Here I determine, with HSEsol calculations in the unnamed plane-wave code, the biaxial strain in the (001) plane at which LiGaSeS (I2_12_12_1) has a band gap of 3.71 eV within 0.01 eV. The available settings are -1.5, -0.75, 0, +0.75 and +1.5 %, and I have no runs between them.

Starting at 0 %, I get 3.69 eV. The result lies below the target, but the direction is not yet clear from one run, so I try +1.5 %. That gives 3.64 eV. A linear estimate from the last two runs puts the target near −0.60 %, so I run at −0.75 %, the closest available setting. It gives 3.71 eV. That is close enough to the target of 3.71 eV, and the search ends here.